# Determination of the biaxial strain in the (001) plane that yields a prescribed band gap in ZnS (zinc blende)

At which biaxial strain in the (001) plane does the band gap of ZnS (zinc blende) come to 1.92 eV, within 0.01 eV? This is determined below with PBE in ABINIT 10.8.3. The settings considered here are restricted to -1, 0, +1 and +2 %.

The first run, at -1 %, yields 2.01 eV.

The first calculation used the setting at one end of the range and gave a value above the target. The search was accordingly restricted to the remaining side, where 0 % yielded 2.00 eV.

The change was in the correct direction but insufficient. A run further on, at +2 %, yields 1.84 eV.

A linear estimate from the last two runs places the target near +1.0 %. The closest setting available is +1 %, and it yields 1.92 eV.

This lies within the tolerance, and the search was concluded after four runs.